# Setting pressure to obtain a target bulk modulus for TaAs (I4_1md)

Runs with PBEsol in VASP were made to find the pressure at which TaAs (I4_1md) had a bulk modulus of 242.88 GPa, within 3.00 GPa. Runs were possible only at the following settings: 0, 4, 8 and 12 GPa.

Starting at 0 GPa, the calculated value was 191.33 GPa. A value that was too low came from the first run, which had used the setting at the end of the range. The search therefore continued with 4 GPa on the only side left, and this run gave 208.63 GPa. From the last two runs, a linear estimate placed the target near 11.9 GPa. The nearest available setting, 12 GPa, gave 241.89 GPa. This value was accepted as within the tolerance, which ended the search.

Each run from the steps above appears in the table below, listed in the order of execution.

| pressure (GPa) | bulk modulus (GPa) |
|---|---|
| 0 | 191.33 |
| 4 | 208.63 |
| 12 | 241.89 |